# Finding the strain along [1-100] under uniaxial stress that gives NiO2 (CdI2 type) a target transverse strain

For NiO2 (CdI2 type), we search for the strain along [1-100] under uniaxial stress that gives a transverse strain of 0.286 % within 0.050 %, using r2SCAN+rVV10 in VASP. The data set contains runs at -1.6, -0.8, +0.8 and +1.6 % only.

The search begins at +0.8 %, which gives −0.277 %. The current value is too low, and a crystal that is stretched in one direction usually shrinks across it. The search therefore continues with −0.8 %, where it finds 0.263 %. With this result inside the tolerance, the search is complete.